This search aims to identify, among 8 films that contain phosphorus, one whose work function equals 4.34 eV within 0.03 eV. The work function of each candidate is computed individually with PBE in Quantum ESPRESSO. For each candidate, the mean nearest-neighbour distance has already been calculated. The values are as follows.

```
candidate       crystal structure                     film  mean nearest-neighbour distance (Å)
TaVP2(010)                   Imm2                    6.6 Å                                 2.40
HfMoP(10-10)                P-62m                   18.0 Å                                 2.57
HfMoP2(010)                  Imm2                    5.1 Å                                 2.45
B3PN2(010)                     Cm                    5.3 Å                                 1.46
ScP(001)                rock salt                   10.6 Å                                 2.62
Ti2PN(11-20)                 R-3m                    9.5 Å                                 2.18
Mo5AsP4(10-10)                  –  14 Å, As at the surface                                 2.42
MoP(11-20)                WC type                    6.5 Å                                 2.41
```

The choice of the next candidate is guided by earlier results for films that contain phosphorus, in which a larger mean nearest-neighbour distance is mostly accompanied by a smaller work function. The search starts with MoP(11-20), for which the calculation gives 4.58 eV. The result lies above the target. Moving to a larger mean nearest-neighbour distance, the next candidate is HfMoP(10-10) (2.57 Å), which gives 3.89 eV. Joining the last two results by a straight line places the target near a mean nearest-neighbour distance of 2.47 Å. Among the candidates left, HfMoP2(010) (2.45 Å) is the closest, and its calculation yields 4.34 eV. The crystal thus meets the target of 4.34 eV, and the search concludes.